## How to find the pressure that gives NiAu3 (Cu3Au type) a wanted maximum zone-centre phonon frequency without LO shift

Here we search for the pressure that gives NiAu3 (Cu3Au type) a maximum zone-centre phonon frequency without LO shift of 179.4 cm⁻¹, with a tolerance of 1.0 cm⁻¹, by running PBEsol calculations in VASP 6.6.1. Runs are available at 0, 2, 4, 6 and 8 GPa and at no other settings.

We start at 0 GPa and get 177.2 cm⁻¹. The value from the first run, made at the end of the range, is too low. The remaining settings all lie on one side, so 4 GPa comes next. It yields 187.6 cm⁻¹. Now the target is bracketed by 0 GPa and 4 GPa. A run at 2 GPa, between the two, gives 182.5 cm⁻¹. No setting reaches the target within the tolerance. The target of 179.4 cm⁻¹ lies between the results for the neighbouring settings 0 GPa and 2 GPa, but neither result is close enough. The closest is 0 GPa, with 177.2 cm⁻¹. A straight line between the two results reaches the target at about 0.8 GPa.